At which share of Ir replaced by Cu does the mean nearest-neighbour distance of Ir (fcc) reach 2.7079 Å, within 0.0090 Å? We answer this with PET-OMAD-S calculations in UPET 0.3.1. The search is limited to 0, 25, 50, 75 and 100 %. Runs at other settings are not possible.

At 100 %, the first run gives 2.5202 Å. The first run used an end setting and gave a value that was too low. Only settings on one side remain. The next is 75 %, which gives 2.5749 Å. A straight line through the last two points gives about 14 %. The nearest available setting is 25 %. It yields 2.6771 Å. A straight line through the last two runs reaches the target near 10 %. The closest available setting is 0 %, which gives 2.7075 Å. This lies within the tolerance of the target. The search took four runs.